Which of these 13 crystals of space group P31m has a band gap of 3.94 eV, to within 0.10 eV? We find out by calculating candidates one after another with HSE06 in the unnamed plane-wave code. Before these calculations, the structures were relaxed with a different method, r2SCAN. For reference, the known values of mean atomic mass are:

| candidate | mean atomic mass (u) |
|---|---|
| Al6As5N | 45.88 |
| In6SbAs2P3 | 87.79 |
| GaIn5N6 | 60.66 |
| ZnCd5Te6 | 116.09 |
| Ga6Sb3As2P | 80.37 |
| B6Sb5P | 58.72 |
| Zn5CdTe6 | 100.41 |
| Al6AsN5 | 25.57 |
| GaB5P6 | 25.80 |
| Zr2TiZn3N6 | 42.54 |
| Ga6Sb3AsP2 | 76.71 |
| B6SbP5 | 28.46 |
| ZrTi2Zn3N6 | 38.93 |

The choice is guided by earlier results for crystals of space group P31m, where a higher mean atomic mass usually came with a smaller band gap.

First up is In6SbAs2P3, with a band gap of 0.57 eV.

That is too low, so we move to a crystal with a lower mean atomic mass: Al6AsN5, at 25.57 u. It gives 3.97 eV.

That matches the target of 3.94 eV, and the search ends with this crystal.